Matching a wanted volume per atom within crystals that contain cobalt

This search looks among 9 crystals that contain cobalt for one whose volume per atom is 11.3 Å³ within 0.2 Å³, calculating candidates one by one with PET-OMat-S in UPET 0.3.1.

Each candidate's mean atomic mass, already known, appears in the table below.

```json
[
  {"candidate": "Co4Ag (C2)", "mean atomic mass (u)": 69},
  {"candidate": "CoReSi2 (P2_1)", "mean atomic mass (u)": 75},
  {"candidate": "Co3Se4 (C2/m)", "mean atomic mass (u)": 70},
  {"candidate": "La2MnCoO6 (R-3)", "mean atomic mass (u)": 49},
  {"candidate": "Zr2InFeCo (Cmmm)", "mean atomic mass (u)": 82},
  {"candidate": "Co2Cu2SbAs (P4mm)", "mean atomic mass (u)": 74},
  {"candidate": "Co2NiPtAs2 (P-62m)", "mean atomic mass (u)": 87},
  {"candidate": "CoSi (Pmmn)", "mean atomic mass (u)": 44},
  {"candidate": "Al2CoPtRu2 (P4mm)", "mean atomic mass (u)": 85}
]
```

Among crystals that contain cobalt, a higher mean atomic mass has mostly gone with a larger volume per atom in earlier results, which helped direct the search.

Starting with Co3Se4, the calculated volume per atom is 16.1 Å³. To bring the result down, we choose a crystal with a lower mean atomic mass, CoSi at 44 u, which gives 11.2 Å³. This crystal therefore meets the target of 11.3 Å³, which completes the search after two runs.